A band gap of 0.79 eV, to within 0.07 eV, is the aim of a search among 12 crystals of space group Cm. Candidates are calculated one at a time with PBEsol in GPAW. The crystal structures had been relaxed beforehand with PBE.

Known values of the mean atomic mass are given for all candidates in the following table.

| candidate | mean atomic mass (u) |
|---|---|
| Ge2Sb2Te5 | 114 |
| Al3Ga2As3N2 | 47 |
| HfSnC2 | 80 |
| GaIn2Sb2As | 103 |
| TaNbSe5 | 96 |
| AlInTl4Sb6 | 141 |
| Al3SbAsP | 51 |
| Al2GaInS6 | 43 |
| ScAl2GaO6 | 26 |
| AlGaIn2N4 | 48 |
| Ga2In4As3P3 | 76 |
| AlGa5As6 | 69 |

Earlier results for crystals of space group Cm indicate that a higher mean atomic mass mostly comes with a smaller band gap, and the candidates are chosen with this in mind.

A band gap of 0.34 eV is obtained for the first candidate, AlGa5As6. As the value is too low, Al3SbAsP is calculated next, its mean atomic mass being lower at 51 u. The result is 0.80 eV. The target is met by this crystal, so no further candidates are examined.